To find which of 10 crystals that contain potassium reaches a volume per atom of 23.2 Å³ within 0.5 Å³, candidates are calculated in turn with PBEsol in VASP 6.6.1. Each candidate's mean atomic mass, which is already available, is given in the table below.

| candidate | structure | mean atomic mass (u) |
|---|---|---|
| KLaSiCO6 | Pmn2_1 | 31 |
| KLaFeBiO6 | F-43m | 54 |
| KSc2AgSe4 | P2/m | 69 |
| KBiO3 | R-3c | 59 |
| KIO3 | R3m | 43 |
| KScS2 | R-3m | 37 |
| KAlMo2O8 | P-3m1 | 32 |
| KZr2AlO6 | Pmmm | 34 |
| KLaCd4 | F-43m | 105 |
| KPbAs | P4_2/mmc | 107 |

The search is guided by a trend seen in earlier results for crystals that contain potassium, where a higher mean atomic mass mostly comes with a larger volume per atom. For KScS2, the first candidate, the result is 22.3 Å³. The result lies below the target, so the next choice is KIO3, with a higher mean atomic mass of 43 u. This gives 17.0 Å³. Against the rule of thumb, KIO3 gave a value further from the target. The mean atomic mass alone does not decide the outcome, and the search goes on. As the result falls short of the target, we turn to a crystal with a higher mean atomic mass, namely KSc2AgSe4 (69 u), which yields 23.2 Å³. The result falls within the tolerance, so this crystal is the one sought, found after three runs.